The task is to find, among 13 crystals of space group R3m, a crystal with a density of 4.1 g/cm³, within 0.1 g/cm³. We calculate the density for one candidate after another, with rev-vdW-DF2 in CP2K.

Each candidate comes with a known mean atomic mass, listed here.

| candidate | mean atomic mass (u) |
|---|---|
| Cd7Se5S2 | 89 |
| Zn4SnTe4Se | 97 |
| ScInAsCl | 68 |
| AlInP2 | 51 |
| LiInTe2 | 94 |
| Hg4SnTe4Se | 151 |
| Al4Sb2AsN | 55 |
| Bi2Te2S | 141 |
| AlIn4N5 | 56 |
| Ge2BiSbS5 | 71 |
| ZnSnS2 | 62 |
| Cd4SnTe4Se | 116 |
| WMoSe2S2 | 84 |

Among crystals of space group R3m, a higher mean atomic mass has mostly gone together with a higher density in earlier results. This helps us decide which candidate to try next.

1. We begin with Zn4SnTe4Se, which gives 6.5 g/cm³.
2. We are above the target, and a crystal with a lower mean atomic mass comes next: AlInP2, at 51 u. Its result is 3.6 g/cm³.
3. Since the value is too low, the next candidate should have a higher mean atomic mass. We take ZnSnS2, with 62 u, which gives 4.1 g/cm³.

The result lies within the tolerance, which makes this the crystal sought. No further candidates need to be checked.